### Dependence of the density of La4SeSO4 (P2/m) on the biaxial strain in the (001) plane

A search was made for the biaxial strain in the (001) plane at which the density of La4SeSO4 (P2/m) equals 6.10 g/cm³ to within 0.02 g/cm³, using PBEsol as implemented in Quantum ESPRESSO. Calculations are available only at 0, +1.2, +2.4 and +3.6 %, so the search is confined to these settings.

The value obtained at +1.2 %, the starting point, is 6.07 g/cm³. Because stretching a crystal usually lowers its density, a result that is too low points to the side of the range where 0 % lies, and the run at that setting gave 6.15 g/cm³. Between 0 % and +1.2 %, two adjacent settings among those available, the result passes through the target of 6.10 g/cm³ without either one falling within the tolerance. Of these, +1.2 % is closer, at 6.07 g/cm³, and linear interpolation suggests the target would be met at about +0.8 %.